Solution: choosing the strain along [110] under uniaxial stress that gives GeSnO2 (P4/nmm) its wanted density

Sought is the strain along [110] under uniaxial stress that brings the density of GeSnO2 (P4/nmm) to 5.757 g/cm³, to within 0.008 g/cm³, as calculated with rev-vdW-DF2 in VASP. Only the following settings are available: 0, +1, +2 and +3 %.

The first run, at 0 %, gives 5.781 g/cm³.

The value so far is too high. Since stretching a crystal usually lowers its density, the next setting is +1 %, which gives 5.740 g/cm³. Neither 0 % nor +1 % gives a result within the tolerance, although the target of 5.757 g/cm³ lies between them and no setting exists in between. The nearer one is +1 %, which gives 5.740 g/cm³. Interpolating linearly, the target would be reached at about +0.6 %.